For AlAs (zinc blende), we search for the thickness of a film with (110) faces that gives an electron affinity of 4.191 eV within 0.030 eV, using HSE06@PBE in GPAW. Before these calculations, we relax all crystal structures with PBEsol. The data set contains runs at 6, 10, 14.1 and 18.1 Å only.

We start at 10 Å and obtain 4.365 eV. The value lies above the target. A single run cannot tell the direction, so we try 18.1 Å next and obtain 4.179 eV. This value falls within the tolerance of the target, so the search ends here after two runs.